Selecting a crystal from crystals that contain silver by its maximum zone-centre phonon frequency without LO shift

The question in this part is which of 12 crystals that contain silver has a maximum zone-centre phonon frequency without LO shift of 130 cm⁻¹, within 20 cm⁻¹, where the maximum zone-centre phonon frequency without LO shift is calculated for one candidate at a time with PBE in VASP. The table below lists the known mean atomic mass of all the candidates.

```
candidate	mean atomic mass (u)
Ca2InAgO4 (P4/mmm)	45.86
AgInTe2 (I-42d)	119.47
TaCo2Ag (Heusler)	101.67
Ca3Ag3SbP2 (P-6)	69.73
CuAg2TeS3I (Cm)	78.75
AgTe (zinc blende)	117.73
MnAl2Ag (P4/mmm)	54.19
LiAgO (I4/mmm)	43.60
Ag2SeBr6 (Fm-3m)	86.02
LiAgF2 (P6_3/mmc)	38.20
TiGa2Ag (Heusler)	73.80
AlAgO2 (P6_3/mmc)	41.71
```

The choice of candidates was guided by earlier results for crystals that contain silver, which show that those with a higher mean atomic mass mostly have a lower maximum zone-centre phonon frequency without LO shift. The search begins with CuAg2TeS3I, for which the calculation gives 314 cm⁻¹. Since the result is too high, I chose a crystal with a higher mean atomic mass next, namely Ag2SeBr6 (86.02 u), and it gives 218 cm⁻¹. A straight line through the last two results puts the target at a mean atomic mass of about 92.68 u. Of the remaining candidates, TaCo2Ag comes closest with 101.67 u, and it gives 229 cm⁻¹. This does not fit the rule of thumb, since the result for TaCo2Ag is further from the target, which means that more than the mean atomic mass is involved, and the search continues. Since the result is too high, I chose a crystal with a higher mean atomic mass next, namely AgTe (117.73 u), and it gives 132 cm⁻¹. As this falls within the allowed deviation from 130 cm⁻¹, this crystal is the one that was sought, and the search stopped here.